### A wanted lattice parameter b for ZnCd5Te3Se3 (Cm), reached by changing the share of Cd replaced by Hg

The lattice parameter b of ZnCd5Te3Se3 (Cm) should reach 4.4810 Å within 0.0010 Å. The share of Cd replaced by Hg is varied to find the point. Method: SevenNet-l3i5, program: SevenNet 0.13.0. The choice is limited to 0, 20, 60, 80 and 100 %. Runs at other settings are not possible.

Starting point: 80 %. Result: 4.5025 Å. The value lies above the target. A second run at 100 % should show the direction. It gives 4.5117 Å.

By a straight line through the last two results, the target lies near 33 %. 20 % is the closest setting available. It yields 4.4848 Å. A straight line through the last two runs reaches the target at about 9 %. The nearest available setting is 0 %. It gives 4.4790 Å. The search ends without a match. Settings 0 % and 20 % bracket the target of 4.4810 Å. Neither is close enough. 0 % comes closest, with 4.4790 Å. Interpolating between the two gives about 7 %.